Strain along [1-100] under uniaxial stress as a control of the band gap in TaCuN2 (R-3m)

We determine the strain along [1-100] under uniaxial stress at which the band gap of TaCuN2 (R-3m) reaches 0.70 eV, within 0.01 eV, using r2SCAN calculations in VASP. Calculations are available only at -3, -2, -1 and 0 %.

At 0 %, the first calculation yields 0.75 eV. Because the first run, at the end of the range, produced a value above the target, the search continued on the only side left. The run at -2 % gave 0.65 eV. The linear estimate from the last two runs places the target near -1.0 %. We run at -1 %, the closest available setting, and obtain 0.70 eV. This value falls within the tolerance, and no further runs are needed.